For FeF2 (rutile), the uniaxial stress is to be brought to 3.58 GPa, within 0.30 GPa, by choosing the strain along [110] under uniaxial stress. Calculations with PBEsol in VASP 6.6.1 at different settings settle the question. Calculations are available only at -2, -1, +1 and +2 %, so the answer has to be chosen from among these settings.

The first run, at +1 %, gives 1.82 GPa.

We know that more stretching needs more tensile stress. With the value so far too low, this tells us to continue with +2 %, and that run yields 3.69 GPa. This is within the tolerance, so the search ends here after two runs.